WMoO6 (P4/mmm): biaxial strain in the (001) plane needed for a chosen volume per atom

The question is at which biaxial strain in the (001) plane the volume per atom of WMoO6 (P4/mmm) comes to 13.90 Å³, within 0.02 Å³. It is settled by r2SCAN calculations run in the unnamed plane-wave code. The settings open to us are limited to 0, +0.5, +1 and +1.5 %.

The first run, at 0 %, gives 13.64 Å³.

Stretching a crystal usually gives it more volume. With the current value too low, that points to +1 %, which gives 13.90 Å³. The search ends with this run, as the result lies within the tolerance.